## A crystal among films with (11-20) faces that contain tin with the target density of states near the Fermi level

The question was which of these 8 films with (11-20) faces that contain tin reaches a density of states near the Fermi level of 0.32 states/eV per atom, give or take 0.01 states/eV per atom. I worked through them one by one with r2SCAN in VASP.

Here is the mean nearest-neighbour distance for each candidate, taken from earlier calculations:

| candidate | crystal structure | film | mean nearest-neighbour distance (Å) |
|---|---|---|---|
| Cu2AgSn(11-20) | P-6m2 | 4.1 Å | 2.50 |
| CdSnAs2(11-20) | R-3m | 8.0 Å | 2.70 |
| InAgSn(11-20) | P3m1 | 8.7 Å | 2.83 |
| Si2GeSnC2(11-20) | P3m1 | 7.0 Å | 1.97 |
| Ge3Sn2C(11-20) | P3m1 | 5.9 Å | 2.26 |
| CuAuSnBi(11-20) | P3m1 | 8.7 Å | 2.67 |
| SnC(11-20) | R-3m | 3.5 Å | 1.78 |
| CdSn2As2(11-20) | R-3m | 8.1 Å | 2.69 |

From what we already know about films with (11-20) faces that contain tin, a lower density of states near the Fermi level usually comes with a larger mean nearest-neighbour distance. That guided the next pick.

1. First up was Ge3Sn2C(11-20), at 0.44 states/eV per atom.
2. That was too high. I tried InAgSn(11-20) next, with a mean nearest-neighbour distance of 2.83 Å, which is larger, and found 0.32 states/eV per atom.

That makes this the crystal I was after, matching 0.32 states/eV per atom closely enough.